Task: search 12 crystals that contain aluminium for a shear modulus of 29 GPa within 4 GPa, running PBE in the unnamed plane-wave code for one candidate at a time.

Below, formation energy for each candidate, taken from earlier calculations.

| candidate | formation energy (eV/atom) |
|---|---|
| Ca2TaAlO6 (P4/mmm) | -2.98 |
| Al4In4Sb3AsP4 (R3m) | -0.27 |
| Al5GaAs6 (P31m) | -0.46 |
| Li3Al2GaO6 (C2/m) | -2.44 |
| Al3GaIn4O12 (R3) | -2.06 |
| TiTaAl8 (P2/m) | -0.08 |
| ScAlN2 (C2) | -1.43 |
| Sc2AlGaO6 (R3) | -2.91 |
| ScAlIn2N4 (P-42m) | -0.63 |
| Al2O3 (R-3) | -2.92 |
| Al5GaSb6 (P31m) | -0.16 |
| Al2Ga3As4P (R3m) | -0.42 |

Guide: in earlier results for crystals that contain aluminium, the shear modulus is mostly lower where the formation energy is higher. First, Al5GaAs6. Its shear modulus comes out as 39 GPa. The result is above the target, so we move to a higher formation energy and take Al5GaSb6, at -0.16 eV/atom. Result: 28 GPa. Its value matches 29 GPa within the tolerance, so this is the crystal looked for.